**A crystal with the wanted longitudinal speed of sound among crystals of space group C2/m**

Goal: find a crystal among 11 crystals of space group C2/m with a longitudinal speed of sound of 3.897 km/s ± 0.200 km/s. Each candidate gets its own PET-OMat-S run in UPET 0.3.1. Here is the volume per atom for each candidate, taken from earlier calculations.

| candidate | volume per atom (Å³) |
|---|---|
| Li6ZnGa2 | 17.660 |
| Ta2NiSnO8 | 14.183 |
| CoIr2Ru3 | 13.546 |
| W3Mo5N8 | 10.101 |
| Hf2TaNbC4 | 11.863 |
| ZrWSn2Se8 | 27.472 |
| AuPd3Sn4 | 21.376 |
| Hf2Nb3C2N3 | 11.587 |
| Zr2Ti3N5 | 10.733 |
| Ni5Pd2 | 12.179 |
| Ta3Nb2C5 | 11.315 |

Among crystals of space group C2/m, a larger volume per atom has mostly gone with a lower longitudinal speed of sound in earlier results, so the search uses that as a guide. The first run is for ZrWSn2Se8: 2.991 km/s. The result is below the target, so the next candidate should have a smaller volume per atom. AuPd3Sn4 has 21.376 Å³ and comes out at 3.421 km/s. The last two results, joined by a straight line, point to a volume per atom of about 14.628 Å³. Among the candidates left, Ta2NiSnO8 is nearest, with 14.183 Å³, and gives 4.476 km/s. A straight line through the last two results puts the target at a volume per atom of about 18.131 Å³. Among the remaining candidates, Li6ZnGa2 comes nearest, at 17.660 Å³. It gives 3.869 km/s. That is the one. Finished after four runs.